This section searches 13 crystals of three elements for one with an effective electron mass of 0.68 mₑ to within 0.03 mₑ, calculating the effective electron mass of each candidate in turn with RPBE in VASP 6.6.1. All structures had been relaxed with PBE before these calculations. The band gap of each candidate, known from earlier calculations, is listed below.

| candidate | band gap (eV) |
|---|---|
| ZrHf3O8 (C2/c) | 4.46 |
| Si3SnO8 (C2) | 3.59 |
| ScInO3 (R3c) | 2.80 |
| HfCdO3 (Cm) | 2.16 |
| AlInO3 (R3c) | 2.41 |
| AgReO4 (I4_1/a) | 2.50 |
| AgBF4 (Cmcm) | 3.33 |
| Ge2SnN4 (I-42d) | 0.85 |
| LiBF4 (Cmcm) | 8.62 |
| SiPb2O4 (I4/mmm) | 1.41 |
| Cs5Ca2As3 (I4/mmm) | 0.32 |
| CuBF4 (Cmcm) | 2.08 |
| NaReO4 (I4_1/a) | 3.78 |

For crystals of three elements, earlier results indicate that the effective electron mass is mostly larger when the band gap is larger. This is used to select candidates. The first candidate is ScInO3. Its effective electron mass comes out as 0.40 mₑ. Too low. Moving to a larger band gap, Si3SnO8 (3.59 eV) is calculated next and gives 0.79 mₑ. Linear estimate from the last two points: target at a band gap of about 3.37 eV. Closest remaining candidate: AgBF4, at 3.33 eV. Result: 0.68 mₑ. This is within the tolerance of the target, so this crystal is the one sought.